### Biaxial strain in the (100) plane needed for a given maximum zone-centre phonon frequency without LO shift in Y2ScInN4 (C2/m)

Calculations with PBE, run in Quantum ESPRESSO 7.5, were used to find the biaxial strain in the (100) plane that brings the maximum zone-centre phonon frequency without LO shift of Y2ScInN4 (C2/m) to 567 cm⁻¹, allowing a deviation of 2 cm⁻¹. Calculations for this entry are available only at -1, 0, +1 and +2 %.

The first run, at 0 %, gives 555 cm⁻¹.

The result is below what is sought. To learn which way the setting should change, a second calculation is done at −1 %, which gives 567 cm⁻¹.

The value is close enough to the target of 567 cm⁻¹, which ends the search after two runs.